# Selecting from films that contain lithium by surface energy

Among 8 films that contain lithium, we seek a surface energy of 1.974 J/m², allowing a deviation of 0.050 J/m². Calculations with r2SCAN+rVV10 in the unnamed plane-wave code proceed one candidate at a time.

Previous calculations provide the mean nearest-neighbour distance of all candidates, and the following table summarizes them.

```
candidate           crystal structure    film  mean nearest-neighbour distance (Å)
Li3PS4(100)                     I-42m  13.9 Å                               2.1650
LiOsO3(11-20)                    R-3c   7.6 Å                               1.8537
LiInSe2(010)                   Pna2_1  12.8 Å                               2.5234
LiTaO3(11-20)                     R3c  10.4 Å                               1.8872
Na3LiAgBr2Cl3(100)               Imm2   7.9 Å                               2.6159
LiNbO3(0001)                      R-3   4.7 Å                               1.8939
LiNiSO(11-20)                    P3m1   6.0 Å                               1.9287
LiGaCo2O4(010)                   C2/m   4.2 Å                               1.8329
```

The choice of the next candidate follows a trend seen in earlier results for films that contain lithium: a larger mean nearest-neighbour distance mostly comes with a lower surface energy. For LiNiSO(11-20), our first candidate, the calculation yields 0.584 J/m². Too low a value calls for a smaller mean nearest-neighbour distance. With 1.8329 Å, LiGaCo2O4(010) fits, and its calculation yields 1.943 J/m². This is the crystal the search looks for, and the search ends after two runs.